# Search over the pressure for a desired lattice parameter a of ZrHfO4 (R-3m)

Which pressure gives ZrHfO4 (R-3m) a lattice parameter a of 3.5652 Å, within 0.0010 Å? To find out, we ran SCAN calculations in VASP at several settings. The available settings for this search are 0, 1.5, 3, 4.5 and 6 GPa, so the answer has to be taken from these alone.

The first run, at 0 GPa, gives 3.5716 Å.

With the value too high, the choice of the next setting follows from the fact that pressure usually shortens the lattice parameters. Accordingly, 3 GPa is tried next, and it yields 3.5588 Å.

From a straight line through the latest two values, the target falls at roughly 1.5 GPa. Running the nearest setting, 1.5 GPa, gives 3.5651 Å.

The search is therefore complete after three runs.